At which biaxial strain in the (10-10) plane does the volume per atom of Zn2TeSe (P3m1) reach 25.5 Å³, within 0.1 Å³? Calculations with PET-OMAD-S in UPET 0.3.1 answer this. We can compute the crystal only at -2, -1, 0, +1 and +2 %.

The search opens at +2 % with a result of 25.8 Å³. The value so far is too high. Since stretching a crystal usually gives it more volume, the next run moves to 0 %, which gives 25.2 Å³.

Drawing a straight line through the two latest points puts the target near +1.0 %. At +1 %, the nearest setting we can use, the value is 25.5 Å³. This result lies close enough to the target of 25.5 Å³, and the search ends after three runs.